**Target minimum direct gap in crystals of space group I4/mcm: candidate search**

Among 9 crystals of space group I4/mcm, one with a minimum direct gap of 3.2 eV ± 0.1 eV is sought. Each candidate is calculated in turn, using WC in SIESTA. All crystal structures come from a prior relaxation with PBEsol. Known mean atomic mass for all candidates:

\begin{tabular}{lr}
\hline
candidate & mean atomic mass (u) \\
\hline
ZrPb3O5 & 88.1 \\
SrZrO3 & 45.4 \\
LaScO3 & 46.4 \\
ScTlTe2 & 126.1 \\
YTlTe2 & 137.1 \\
LuTlTe2 & 158.6 \\
TiPb3O5 & 83.3 \\
GePb3O5 & 86.0 \\
InTlTe2 & 143.6 \\
\hline
\end{tabular}

The choice relies on earlier results for crystals of space group I4/mcm: where the mean atomic mass is higher, the minimum direct gap is mostly smaller.

GePb3O5 is calculated first: 1.8 eV.

Below target. SrZrO3, whose mean atomic mass is lower at 45.4 u, gives 3.7 eV.

By a linear estimate from the last two results, the target lies at about 56.1 u in mean atomic mass. Next is LaScO3 (46.4 u): 3.2 eV.

With a target of 3.2 eV, this crystal meets the criterion, and no further crystals are needed.